A crystal of required effective hole mass, sought among crystals of space group Pm

This entry seeks a crystal with an effective hole mass of 1.503 mₑ, within 0.060 mₑ, among 11 crystals of space group Pm. Each candidate is calculated in turn with PBEsol, using VASP. Values of the band gap from earlier calculations are given for each candidate in the table below.

\begin{tabular}{lr}
\hline
candidate & band gap (eV) \\
\hline
YMgGaSnN4 & 0.80 \\
Cd8Se7S & 0.56 \\
ZnCd3SeS3 & 1.09 \\
Zn2Cd2Se3S & 0.86 \\
Al2GaIn2As2P3 & 0.63 \\
Cs4Pb4Br11Cl & 2.78 \\
Al5GaSbAs5 & 0.72 \\
BaHf2PbO6 & 3.66 \\
Mg3Zn5Se8 & 1.64 \\
MnCdCu4Si2Se8 & 0.50 \\
Y2Tl2S3O & 1.24 \\
\hline
\end{tabular}

The choice is guided by earlier results for crystals of space group Pm, in which a larger band gap is mostly accompanied by a larger effective hole mass.

Starting with Al2GaIn2As2P3, one obtains 0.212 mₑ. The result falls short of the target. The next candidate is therefore Cs4Pb4Br11Cl, whose band gap is larger at 2.78 eV, and it yields 1.601 mₑ. With the result above the target, Mg3Zn5Se8 follows, having a band gap of 1.64 eV, which is smaller. Its result is 0.375 mₑ. The band gap of the wanted crystal should lie between 1.64 eV and 2.78 eV, on the evidence of the results so far and the rule behind the search. No untried candidate is to be found there, so the search stopped after three runs. The nearest result was 1.601 mₑ, for Cs4Pb4Br11Cl.